## Searching films with (11-20) faces for a target electron affinity

The electron affinity should be 6.310 eV, within 0.050 eV. Candidates: 13 films with (11-20) faces, calculated in turn with PBE in GPAW.

Known band gaps of the candidates, from earlier calculations:

\begin{tabular}{lrrr}
\hline
candidate & crystal structure & film & band gap (eV) \\
\hline
Si3Sn(11-20) & P3m1 & 10.1 Å, H-capped & 1.12 \\
Cd2TeSe(11-20) & P3m1 & 4.5 Å & 2.15 \\
MgZnSe2(11-20) & P3m1 & 10.4 Å & 2.17 \\
Al2Ga3As5(11-20) & R3m & 6.1 Å & 0.36 \\
CaCd2P2(11-20) & P-3m1 & 6.5 Å & 0.47 \\
LiBiO3(11-20) & R-3c & 5.5 Å & 0.33 \\
SiSnC2(11-20) & P6\_3mc & 6.7 Å & 0.59 \\
VAlC2(11-20) & P3m1 & 6.8 Å & 0.35 \\
AlGaInAs3(11-20) & P3m1 & 6.3 Å & 0.46 \\
Ga2InAs3(11-20) & P3m1 & 8.3 Å & 0.99 \\
ScGaO3(11-20) & R3c & 10.5 Å & 2.61 \\
TiSi3C4(11-20) & P3m1 & 7.8 Å & 0.80 \\
ZrSiC2(11-20) & P6\_3mc & 6.6 Å & 0.71 \\
\hline
\end{tabular}

In earlier results for films with (11-20) faces, band gap and electron affinity mostly move in opposite directions: a larger band gap goes with a smaller electron affinity. The next candidate is chosen on that basis.

First candidate: ZrSiC2(11-20), electron affinity 2.772 eV.

Too low, so a crystal with a smaller band gap is next: LiBiO3(11-20) (band gap 0.33 eV). It gives 6.328 eV.

This crystal matches the target within the tolerance, which ends the search after two runs.